**The mean nearest-neighbour distance of crystals that contain tungsten: locating a target value**

Calculations with RPBE in VASP 6.6.1 are used to search 9 crystals that contain tungsten for one with a mean nearest-neighbour distance of 2.1091 Å, within 0.0300 Å. Only one candidate is calculated at a time.

The search is guided by the mean atomic mass, which is known for each candidate and given in the table below.

| candidate | structure | mean atomic mass (u) |
|---|---|---|
| HfWO4 | Cmmm | 71.05 |
| CrW7 | C2/m | 167.36 |
| WPN | P3m1 | 76.27 |
| NbW7 | C2/m | 172.47 |
| WB | Cmcm | 97.33 |
| WSnO5 | Pmc2_1 | 54.65 |
| TaWN2 | Pmm2 | 98.20 |
| WO2 | rutile | 71.95 |
| HfWSe8 | P422 | 99.41 |

Among crystals that contain tungsten, a higher mean atomic mass has mostly been found to go with a larger mean nearest-neighbour distance. The choice of candidates is guided accordingly.

The search is begun with WO2, for which 1.9939 Å is obtained. A value below the target calls for a crystal with a higher mean atomic mass. The choice falls on WPN (76.27 u), which yields 1.8549 Å. The result for WPN has moved away from the target, contrary to the rule of thumb, so the mean atomic mass is evidently not all that matters. The search is nevertheless continued. As the result is too low, HfWSe8 is taken next, its mean atomic mass of 99.41 u being higher. The calculation gives 2.6197 Å. This is too high, so a crystal with a lower mean atomic mass is taken next: WB, whose mean atomic mass is 97.33 u. It gives 2.1103 Å. This crystal is therefore the one sought, and the search is ended.